**Finding the biaxial strain in the (110) plane that gives AlAs (zinc blende) a set volume per atom**

We want the biaxial strain in the (110) plane at which the volume per atom of AlAs (zinc blende) reaches 22.774 Å³, within 0.040 Å³. PET-OMat-S calculations in UPET 0.3.1 answer this. The runs exist for -2.4, -1.6, -0.8 and 0 %, and for no other settings.

We begin with -1.6 %. This gives 23.038 Å³. Here stretching a crystal usually gives it more volume. Our result is too high, so -2.4 % is the sensible next step. It yields 22.789 Å³. The result is within the tolerance, so no further run is needed.